### Screen of crystals that contain sodium by minimum direct gap

Using HSE06@PBE in GPAW 26.7.0, the minimum direct gap is calculated candidate by candidate until one of the 8 crystals that contain sodium comes within 0.2 eV of 6.0 eV. All structures were first relaxed with PBEsol, and these relaxed structures were used here. Known values of mean atomic mass for all candidates are listed here.

```
candidate             mean atomic mass (u)
Na2Li2SeO (R-3m)                     25.81
Na2ClF (P4/mmm)                      25.11
NaBr (CsCl type)                     51.45
NaAgO (I4/mmm)                       48.95
NaAgCl2 (Amm2)                       50.44
NaZnHF2 (Pmmm)                       25.47
NaCl (rock salt)                     29.22
NaInTeS (I2_12_12_1)                 74.37
```

Among crystals that contain sodium, a higher mean atomic mass has mostly gone with a smaller minimum direct gap in earlier results, and the search uses this as a guide.

The first candidate is Na2Li2SeO, and its minimum direct gap comes out as 2.2 eV. Too low. The search turns to Na2ClF, whose mean atomic mass of 25.11 u is lower, and finds 7.1 eV. The result exceeds the target. Moving to a higher mean atomic mass, the next candidate is NaZnHF2 (25.47 u), which gives 6.0 eV. The search ends here, since this crystal meets the target of 6.0 eV.